# Which biaxial strain in the (010) plane sets the mean nearest-neighbour distance of Mg2SiGeN4 (Pc) to a given value

Target: mean nearest-neighbour distance of Mg2SiGeN4 (Pc) equal to 1.854 Å within 0.001 Å, varying biaxial strain in the (010) plane. Method PBEsol, code Quantum ESPRESSO. There are no runs outside -0.75, 0, +0.75 and +1.5 %, so intermediate settings cannot be checked.

A first run at -0.75 % yields 1.838 Å.

The last value is too low, and stretching a crystal usually moves its atoms apart. The next setting is therefore 0 %, with a result of 1.844 Å.

Fitting a line through the last two results puts the target near +1.25 %. I ran the nearest setting, +1.5 %: 1.856 Å.

The target is bracketed by 0 % and +1.5 %. At +0.75 %, between the two, the result is 1.850 Å.

No setting hits the target. +0.75 % and +1.5 % are neighbours and bracket 1.854 Å, but neither result is within the tolerance. The closest is +1.5 %, at 1.856 Å. Linear interpolation between the two puts the target at about +1.25 %.